Calculations with PET-OMAD-S in UPET are used to answer one question: at which biaxial strain in the (001) plane does LaPd2As2 (I4/mmm) reach a strain normal to the plane of 2.55 %, within 0.20 %? Runs can only be made at -2, -1, +1 and +2 %.

Our first run is at +1 %. It yields -0.86 %. Here the result is too low. Since a crystal that is stretched in a plane usually gets thinner across it, we can tell where to look rather than guess. The next run uses -2 %, and it yields 2.53 %. The result lies within the tolerance, so no further runs are needed.